## Adjusting pressure to reach a specified lattice parameter a in Hg2TeSe (R-3m)

Target: a lattice parameter a of 4.2183 Å (tolerance 0.0020 Å) for Hg2TeSe (R-3m), to be reached by adjusting the pressure. Method PBE, code VASP. The available settings are 0, 0.5, 1 and 1.5 GPa, and runs at any other setting are not possible.

Starting at 1 GPa gives 4.1922 Å.

The current value is too low. Since pressure usually shortens the lattice parameters, the next run uses 0 GPa, which gives 4.2182 Å.

That meets the target of 4.2183 Å. Search complete.